This entry determines, by r2SCAN calculations in GPAW, the strain along a shortest lattice vector under uniaxial stress at which WTeSe (single layer) attains a work function of 5.004 eV within 0.010 eV. Before these calculations I relaxed the crystal structures with a different method, PBE. Only the settings 0, +1.5, +3 and +6 % are open to calculation.

I start at 0 % and obtain 4.743 eV. I began at an extreme setting, and the value came out too low. That leaves the settings on a single side, and of these I take +1.5 % next. The result is 4.811 eV. A straight line through the last two runs reaches the target at about +5.8 %. The nearest setting available is +6 %, which gives 5.009 eV. This result lies close enough to 5.004 eV, and the search ends after three runs.

The table below gathers every run from this entry, in the order I carried them out.

```json
[
  {"strain (%)": 0, "work function (eV)": 4.743},
  {"strain (%)": 1.5, "work function (eV)": 4.811},
  {"strain (%)": 6, "work function (eV)": 5.009}
]
```